### A screen of crystals of four elements by band gap

The goal was to find, among 12 crystals of four elements, a crystal with a band gap of 2.775 eV, give or take 0.200 eV. Candidates were calculated one by one with HSE06 in VASP. All crystal structures had been relaxed beforehand using PBE. Before the search, the mean atomic mass was on hand for all candidates:

```
candidate           mean atomic mass (u)
CsCaBrCl2 (P4/mmm)                  64.8
ScPb2SbO6 (Fm-3m)                   67.7
Cd6TeSe2S3 (P31m)                   88.0
InGaZnO4 (R3m)                      44.8
MgZnSi2N4 (Pc)                      25.2
AlGaInP3 (Imm2)                     50.7
Al2InAs2P (Imm2)                    58.3
AlInSbAs (R3m)                      84.6
TiSi2SnO8 (Pmmm)                    29.2
Al2InSb2As (P3m1)                   81.2
YAlBN3 (P3m1)                       28.1
Cu2PbP2Cl2 (Fmm2)                   66.7
```

For crystals of four elements, earlier results suggested that a higher mean atomic mass usually meant a smaller band gap, so the search followed that lead.

First came AlInSbAs, and its band gap turned out to be 0.609 eV. That was too low, so the next candidate had a lower mean atomic mass: Al2InAs2P, with 58.3 u. It gave 1.948 eV. A linear estimate from the last two results pointed to a mean atomic mass of roughly 42.1 u. The closest candidate left was InGaZnO4 (44.8 u), which gave 2.757 eV. With that result, the search had found its crystal after three runs.